Find the thickness of a hydrogen-capped film with (111) faces at which C (diamond) has a band gap of 2.880 eV, within 0.010 eV. The runs use LDA in FLEUR. The structures had been relaxed beforehand with a different method, PBEsol. Only the settings 4.1, 8.2, 12.3 and 16.4 Å can be used for runs.

The first run, at 16.4 Å, gives 2.841 eV. Since the first run sat at the end of the range and came out too low, the search can move in one direction only. Step: 8.2 Å, giving 2.935 eV.

The results at 8.2 Å and 16.4 Å bracket the target. The next run is at 12.3 Å, in between, and gives 2.880 eV. This matches 2.880 eV within the tolerance, which ends the search.